Among 10 crystals that contain hafnium, I'm looking for one whose minimum direct gap comes to 3.36 eV, within 0.10 eV. Method: PBE+rVV10L in VASP 6.6.1, one candidate per run. All structures come from an earlier relaxation with r2SCAN.

The candidates, with their mean atomic mass, which is known already:

<table>
<tr><th>candidate</th><th>structure</th><th>mean atomic mass (u)</th></tr>
<tr><td>Sr2HfPbO6</td><td>Fm-3m</td><td>65.7</td></tr>
<tr><td>Sr2ZrHfO6</td><td>Fm-3m</td><td>54.1</td></tr>
<tr><td>Hf2Sn2SeS7</td><td>Cm</td><td>74.8</td></tr>
<tr><td>Zr3HfO8</td><td>P4/mmm</td><td>48.3</td></tr>
<tr><td>Sr2HfGeO6</td><td>Fm-3m</td><td>52.2</td></tr>
<tr><td>ZrHfPb2O6</td><td>Fm-3m</td><td>78.0</td></tr>
<tr><td>Ba2ZrHfO6</td><td>Fm-3m</td><td>64.0</td></tr>
<tr><td>Sr2HfSnO6</td><td>Fm-3m</td><td>56.8</td></tr>
<tr><td>Zr2Hf2SeS7</td><td>Cm</td><td>70.2</td></tr>
<tr><td>Ca2ZrHfO6</td><td>Fm-3m</td><td>44.6</td></tr>
</table>

Past results on crystals that contain hafnium point one way. A higher mean atomic mass usually comes with a smaller minimum direct gap, and that helps decide what to try.

Sr2HfGeO6 goes first and comes out at 4.57 eV. That's too high, so next is a crystal with a higher mean atomic mass: Ba2ZrHfO6, at 64.0 u. It gives 3.38 eV. This result fits, so this crystal is the answer and the search ends.